**Screening films with (001) faces by ionisation energy**

Among 9 films with (001) faces, we seek one whose ionisation energy is 5.62 eV, to within 0.08 eV. Runs in PySCF with LDA give the ionisation energy candidate by candidate. The crystal structures come from an earlier relaxation with PBEsol.

Earlier calculations supply the band gaps listed here for all candidates.

```
candidate     crystal structure                     film  band gap (eV)
EuPb2S3(001)                  –   9 Å, Pb at the surface           0.31
PbTe(001)             rock salt                    9.7 Å           0.76
KTlCl2(001)                   –  12 Å, Tl at the surface           2.91
LiCl(001)             rock salt                    7.7 Å           5.79
KCl(001)                      –   12 Å, K at the surface           4.86
SnSe(001)             rock salt                    8.9 Å           0.17
PbSe(001)             rock salt                   18.3 Å           0.67
RuP4(001)                   P-1                   18.6 Å           0.37
CsCl(001)             rock salt                    3.5 Å           4.28
```

For films with (001) faces, earlier results link a larger band gap to a higher ionisation energy in most cases. The search uses this to pick candidates.

1. For RuP4(001), the first candidate, the calculation gives 5.33 eV.
2. The result stays under the target. The next candidate, PbSe(001), has a larger band gap (0.67 eV) and gives 4.72 eV.
3. The result for PbSe(001) moves away from the target, against the rule of thumb, so the band gap does not decide everything. Since the value is too low, we choose KTlCl2(001), whose band gap is larger at 2.91 eV. Its result is 5.58 eV.

This crystal meets the target of 5.62 eV. The search ends after three runs.